Finding a target effective electron mass among crystals of four elements

The aim is to find, among 9 crystals of four elements, one with an effective electron mass of 0.402 mₑ, to within 0.020 mₑ. Candidates are calculated one after another with PBEsol+U, using VASP. These values rest on structures relaxed earlier with PBE. Earlier calculations give the following values of minimum direct gap for the candidates.

```
candidate           minimum direct gap (eV)
BaSn2PbO6 (Amm2)                       1.33
Zn5CdSeS5 (P3m1)                       1.29
BaSrTi2O6 (P4mm)                       2.86
HfSnPb2O6 (R3m)                        2.92
LaSc2BiO6 (R32)                        1.83
Zn3Be2Te3Se2 (R3m)                     0.89
BaHf2PbO6 (Amm2)                       3.78
Zr2HfSnO8 (Pmm2)                       2.35
Lu2AlGaO6 (R3)                         4.13
```

Among crystals of four elements, a larger minimum direct gap has mostly gone with a larger effective electron mass in earlier results. The search uses this to pick candidates. We start with BaHf2PbO6. Its effective electron mass comes out as 0.982 mₑ. That is above the target, so the next candidate has a smaller minimum direct gap: BaSn2PbO6, at 1.33 eV. It gives 0.215 mₑ. The linear estimate from the last two results is a minimum direct gap of about 1.93 eV. The closest remaining candidate is LaSc2BiO6 (1.83 eV). It gives 0.494 mₑ. Summary after three runs: the wanted crystal should have a minimum direct gap somewhere between 1.33 eV and 1.83 eV, going by the results and the rule behind the search. The untried candidates all lie outside this range, so the search ends here. The closest value obtained was 0.494 mₑ, for LaSc2BiO6.